This part looks for the share of P replaced by As that gives AlP (zinc blende) a density of 3.9 g/cm³, within 0.1 g/cm³. All runs use GFN1-xTB in tblite 0.8.0. We can only run the calculation at 0, 25, 50, 75 and 100 %.

The starting point is 75 %, with a result of 3.5 g/cm³. The value is too low. With a single run we cannot yet tell the direction, so the next run is at 25 %, which gives 2.7 g/cm³. A straight line through the last two runs reaches the target at about 100 %. The nearest available setting is 100 %, which gives 3.9 g/cm³. That is inside the tolerance for a target of 3.9 g/cm³, so we stop after three runs.

The table below lists every run from this section in the order it was carried out.

```
share replaced (%)  density (g/cm³)
75                              3.5
25                              2.7
100                             3.9
```